# Which biaxial strain in the (010) plane gives SnSiO4 (Cmmm) the volume per atom I want

At which biaxial strain in the (010) plane does the volume per atom of SnSiO4 (Cmmm) reach 10.224 Å³, within 0.010 Å³? I answered this with PBEsol calculations in VASP. The only settings available for runs are 0, +0.5, +1 and +1.5 %.

I began with 0 % and got 9.952 Å³.

The result so far is too low. Since stretching a crystal usually gives it more volume, I moved to +1 %, which gives 10.137 Å³.

A straight line through the last two runs reaches the target at about +1.47 %. The nearest setting available is +1.5 %, which gives 10.227 Å³.

This lies within the tolerance, which ends the search after three runs.

The table below lists every run from this page in the order they were done.

```
strain (%)  volume per atom (Å³)
0                          9.952
1                         10.137
1.5                       10.227
```